## Locating a crystal with a set shear modulus among crystals that contain magnesium

Among 11 crystals that contain magnesium, a shear modulus of 16.7 GPa, within 2.0 GPa, is sought. Each candidate is calculated in turn with HSE06 in VASP 6.6.1.

The volume per atom of each candidate, known from earlier calculations, is listed below.

```json
[
  {"candidate": "CaMg2AsP", "structure": "P3m1", "volume per atom (Å³)": 22.387},
  {"candidate": "MgSiAs2", "structure": "I-42d", "volume per atom (Å³)": 23.324},
  {"candidate": "MgGa2O4", "structure": "spinel", "volume per atom (Å³)": 10.380},
  {"candidate": "MgZnS2", "structure": "P3m1", "volume per atom (Å³)": 21.304},
  {"candidate": "MgGeSbAs", "structure": "I2_12_12_1", "volume per atom (Å³)": 27.768},
  {"candidate": "MgCdSe2", "structure": "P-4m2", "volume per atom (Å³)": 27.610},
  {"candidate": "Mg2TeS", "structure": "Cm", "volume per atom (Å³)": 27.642},
  {"candidate": "MgZrInIr", "structure": "F-43m", "volume per atom (Å³)": 17.793},
  {"candidate": "MgZrTlIr", "structure": "F-43m", "volume per atom (Å³)": 18.126},
  {"candidate": "CaMgInAgSe4", "structure": "I-4", "volume per atom (Å³)": 29.427},
  {"candidate": "MgGeAsP", "structure": "I2_12_12_1", "volume per atom (Å³)": 23.218}
]
```

The choice is guided by earlier results for crystals that contain magnesium: a larger volume per atom usually comes with a lower shear modulus.

The search starts with MgGeAsP, which gives 32.7 GPa. Too high. Next is a crystal with a larger volume per atom: MgCdSe2, at 27.610 Å³. It gives 16.9 GPa. That is close enough to the target, and this crystal is the one looked for.